The aim is to find, among 14 crystals of two elements, a crystal whose maximum zone-centre phonon frequency without LO shift is 282.2 cm⁻¹, to within 10.0 cm⁻¹. Candidates are calculated one after the other using PBE+D3(BJ) in GPAW. Earlier calculations already give the volume per atom for every candidate, as listed here.

```
candidate    structure  volume per atom (Å³)
HfF4              P2/c                12.459
LiAl             Fd-3m                15.220
GaN        zinc blende                11.947
PtSe2        CdI2 type                19.734
PtS2         CdI2 type                17.209
GaS              P-6m2                21.701
CaF2          fluorite                13.649
WP2             I4/mmm                13.317
PtO2         CdI2 type                11.832
Bi2S3             R-3m                25.402
VS2          CdI2 type                16.010
TiTe2        CdI2 type                24.952
WSe2          P6_3/mmc                19.800
NaPb3       Cu3Au type                28.544
```

In earlier results for crystals of two elements, the ones with a larger volume per atom mostly had a lower maximum zone-centre phonon frequency without LO shift. This serves as a guide for the search.

Starting with Bi2S3, the calculation gives 263.5 cm⁻¹.

To bring the value up, a crystal with a smaller volume per atom is needed. TiTe2, with a volume per atom of 24.952 Å³, gives 281.5 cm⁻¹.

This is the crystal that was being looked for, so the search ends here.